### Screening crystals with the half-Heusler structure for maximum zone-centre phonon frequency without LO shift

Among 10 crystals with the half-Heusler structure, the one sought has a maximum zone-centre phonon frequency without LO shift of 288.4 cm⁻¹, allowing 7.0 cm⁻¹. Its maximum zone-centre phonon frequency without LO shift is obtained candidate by candidate with LDA in ABINIT 10.8.3. From earlier calculations, the volume per atom of every candidate is already known:

```json
[
  {"candidate": "LiAgS", "volume per atom (Å³)": 16.44},
  {"candidate": "NbFeBi", "volume per atom (Å³)": 17.70},
  {"candidate": "LiZnP", "volume per atom (Å³)": 14.61},
  {"candidate": "NbFeAs", "volume per atom (Å³)": 14.58},
  {"candidate": "CaAuSb", "volume per atom (Å³)": 24.24},
  {"candidate": "LiCdBi", "volume per atom (Å³)": 25.15},
  {"candidate": "LiZnN", "volume per atom (Å³)": 9.12},
  {"candidate": "LiAgO", "volume per atom (Å³)": 11.91},
  {"candidate": "LiZnAs", "volume per atom (Å³)": 16.21},
  {"candidate": "ZrCoP", "volume per atom (Å³)": 14.62}
]
```

Among crystals with the half-Heusler structure, a larger volume per atom has mostly gone with a lower maximum zone-centre phonon frequency without LO shift in earlier results, and the search uses this to choose. Starting with LiZnAs gives 339.2 cm⁻¹. Since the result exceeds the target, NbFeBi follows, its volume per atom being larger at 17.70 Å³. The result is 252.7 cm⁻¹. The last two points, taken on a straight line, suggest a volume per atom of about 17.09 Å³. The best remaining match is LiAgS, with 16.44 Å³, and its result is 281.8 cm⁻¹. Here the crystal that was looked for is found, and no further candidates are needed.